### Finding the pressure at which YZrPt4 (F-43m) reaches a given volume per atom

Consider YZrPt4 (F-43m). Calculations with PBEsol in VASP 6.6.1 are used to find the pressure at which its volume per atom equals 16.896 Å³, to within 0.050 Å³. The setting cannot be varied freely here, because results can be obtained at 0, 5, 10 and 15 GPa and at no other values.

The first run, at 15 GPa, gives 16.589 Å³. At this stage the value is too low. It is known that pressure lowers the volume per atom, and so the setting 5 GPa should bring the value closer to the target. The run gives 17.258 Å³.

A linear estimate from the last two points puts the target at roughly 10.4 GPa, so the next run is at 10 GPa, the nearest setting we can use. It yields 16.905 Å³. This is within the tolerance of the target, so the search ends here.